# Finding a crystal with a target band gap among crystals that contain aluminium

Goal: find, among 13 crystals that contain aluminium, one with a band gap of 4.08 eV (±0.08 eV). Each candidate is calculated in turn with rSCAN in GPAW 26.7.0.

The mean nearest-neighbour distance of every candidate is already known from previous calculations:

| candidate | structure | mean nearest-neighbour distance (Å) |
|---|---|---|
| InAlN2 | P3m1 | 1.95 |
| Nb3Al | Pm-3n | 2.66 |
| YAlAs2 | P3m1 | 2.54 |
| AlSb | wurtzite | 2.67 |
| Al4As3P | Amm2 | 2.42 |
| AlN | P6_3/mmc | 1.90 |
| Al2GaP3 | I-4m2 | 2.37 |
| Al2InSbP2 | I-4m2 | 2.47 |
| Al4Sb2AsP | P3m1 | 2.50 |
| AlB2As3 | I-4m2 | 2.17 |
| AlGa2Co2 | P-3m1 | 2.40 |
| AlIr | CsCl type | 2.59 |
| AlGa2As3 | I-4m2 | 2.46 |

Going by past results for crystals that contain aluminium, those with a larger mean nearest-neighbour distance mostly show a smaller band gap, and the candidate is chosen accordingly.

Starting with YAlAs2: 1.29 eV.

Fell short. Next, InAlN2, whose mean nearest-neighbour distance is smaller at 1.95 Å, gives 1.41 eV.

As the value fell short of the target, AlN, whose mean nearest-neighbour distance is smaller at 1.90 Å, was calculated next and gave 4.06 eV.

It matches 4.08 eV, which ends the search after three runs.